Finding a crystal with a chosen volume per atom among crystals of space group I4mm

The task is to find a crystal with a volume per atom of 40.30 Å³ among 13 crystals of space group I4mm. A result within 1.00 Å³ counts. We run SevenNet-l3i5+D3(BJ) in SevenNet 0.13.0, one candidate at a time.

We already know the mean atomic mass for every candidate. Here it is:

| candidate | mean atomic mass (u) |
|---|---|
| Cs2SnI4BrCl | 112 |
| Sr3HfTiO7 | 50 |
| Sr2Ca2BiSbO | 86 |
| Rb2TaNbO6 | 54 |
| Rb2KAsCl5F | 48 |
| Mg3PbO4 | 43 |
| LaMgScO4 | 39 |
| LaScZnO4 | 45 |
| Ba3SrCl4F4 | 60 |
| MgSnO2 | 44 |
| ZnSn3O4 | 61 |
| CaLaScO4 | 41 |
| Cs2NaLaBr5Cl | 86 |

For crystals of space group I4mm, past results show a trend. When the mean atomic mass is higher, the volume per atom is mostly larger as well. We let this guide the search. We start with LaMgScO4. The result is 12.27 Å³. Since the value is too low, a crystal with a higher mean atomic mass is chosen next. This is Cs2SnI4BrCl, with 112 u, and it gives 40.42 Å³. This crystal meets the target, 40.30 Å³, and we stop after two runs.